This section seeks the biaxial strain in the (110) plane that brings the maximum zone-centre phonon frequency without LO shift of V2CN (P4/mmm) to 696.8 cm⁻¹ within 5.0 cm⁻¹, using a series of LDA calculations in SIESTA. The set of settings at which calculations were possible is limited to -2.4, -1.6, -0.8 and 0 %.

Calculated at 0 %, the value is 635.8 cm⁻¹. A value that is too low at an extreme setting leaves only one direction open. Accordingly, -1.6 % was examined next, and it gave 684.1 cm⁻¹. The last step moved the value in the right direction but not far enough, so the next calculation goes further, to -2.4 %. It gives 708.7 cm⁻¹. No available setting meets the target. The target of 696.8 cm⁻¹ lies between the results for the neighbouring settings -2.4 % and -1.6 %, yet neither result falls within the tolerance. The closer of the two is -2.4 %, with 708.7 cm⁻¹. Linear interpolation between them reaches the target at approximately -2.01 %.